Protocol: the biaxial strain in the (001) plane needed for a target mean nearest-neighbour distance of MgZrO3 (Cm)

I want to find the biaxial strain in the (001) plane at which MgZrO3 (Cm) has a mean nearest-neighbour distance of 2.025 Å, within 0.001 Å. For this, I run PBE calculations in VASP 6.6.1. The protocol allows runs at -3.6, -2.4, -1.2 and 0 % and at no other settings.

Run 1 is at 0 %. It gives 2.034 Å. So far the value is too high. It is known that stretching a crystal usually moves its atoms apart. I therefore choose -2.4 % as the next setting and obtain 2.025 Å. The result lies within the tolerance. I end the search after two runs.